**Crystals that contain carbon: locating a crystal with a prescribed band gap**

To identify a crystal with a band gap of 1.5 eV (tolerance 0.1 eV) among 11 crystals that contain carbon, PBE+D3 calculations were run in CP2K for one candidate at a time. Values of the volume per atom from earlier calculations are given for all candidates in the table that follows.

```
candidate,structure,volume per atom (Å³)
CuTeCN,R3m,23.5
GeCO4,P2_1,10.6
Si3C5,P-43m,9.2
Si2GeSnC2,P3m1,15.7
SnCO4,P2_1,11.7
Si3SnC4,P-43m,11.7
SiCO4,P2_1,10.0
SiC,R3m,10.4
Si5Sn2C,Cmm2,20.7
Si2GeC,Cm,15.2
ZnCO3,R-3c,9.7
```

Earlier results for crystals that contain carbon had shown a tendency for those with a larger volume per atom to have a smaller band gap, and the search made use of this. Starting with Si2GeSnC2, we obtained 0.0 eV. As the last result was too low, the search moved to a smaller volume per atom and took SnCO4 (11.7 Å³), giving 1.5 eV. With this result, the crystal that was looked for had been found.